**On the biaxial strain in the (010) plane required for a chosen minimum direct gap in GaAl3N4 (Pm)**

Using GPAW 26.7.0 at the HSE06@PBE level, we search for the biaxial strain in the (010) plane at which GaAl3N4 (Pm) attains a minimum direct gap of 4.695 eV, to within 0.030 eV. The crystal structures had previously been relaxed with PBEsol. No settings other than -2, -1, 0, +1 and +2 % were included in the calculations.

The search begins at -2 %, where the value is 5.046 eV. With the extreme setting yielding an excessive value in the first run, the remaining candidates all lie on a single side. The subsequent calculation at 0 % returns 4.902 eV. A straight line through the last two runs reaches the target at approximately +2.9 %. The nearest available setting, +2 %, gives 4.484 eV. The last two runs, joined by a straight line, indicate a setting of about +1.0 %. The nearest available choice is +1 %, returning 4.707 eV. The result agrees with 4.695 eV to within the tolerance, so the search ends here, after four runs in total.